The target is a band gap of 0.89 eV, within 0.10 eV, among 13 crystals that contain aluminium. Each candidate's band gap is calculated in turn with PBEsol in Quantum ESPRESSO.

Below is the mean nearest-neighbour distance of each candidate, taken from earlier calculations.

```
candidate      structure  mean nearest-neighbour distance (Å)
ZrAl             WC type                                3.006
Al2CdSO3            R-3m                                2.055
AlCoNiCu           F-43m                                2.442
AlFe3Si            Pm-3m                                2.233
Al2CdS4              I-4                                2.299
LaScAl2O6           Imm2                                1.959
AlRu3               Immm                                2.504
Sc4AlInN6             Pm                                2.185
AlNi              P4/mmm                                2.479
Al3Ga2InAs3P3         Cm                                2.398
Ta3Al           P6_3/mmc                                2.869
Al2PBr            Pmn2_1                                2.367
Sc3Al3GaBN8           Pm                                1.845
```

The choice of candidates rests on earlier results for crystals that contain aluminium: those with a larger mean nearest-neighbour distance mostly have a smaller band gap.

First candidate: Ta3Al, giving 0.00 eV.

That is too low, so the next candidate has a smaller mean nearest-neighbour distance: AlNi, at 2.479 Å. It gives 0.00 eV.

The result is below the target, so I took AlFe3Si, with a smaller mean nearest-neighbour distance of 2.233 Å. It gives 0.00 eV.

Below the target. LaScAl2O6 has a smaller mean nearest-neighbour distance, 1.959 Å, and gives 3.74 eV.

A straight line through the last two results puts the target at a mean nearest-neighbour distance of about 2.168 Å. Of those left, Sc4AlInN6 comes nearest (2.185 Å), and it gives 0.84 eV.

That meets the target of 0.89 eV, and the search stops after five runs.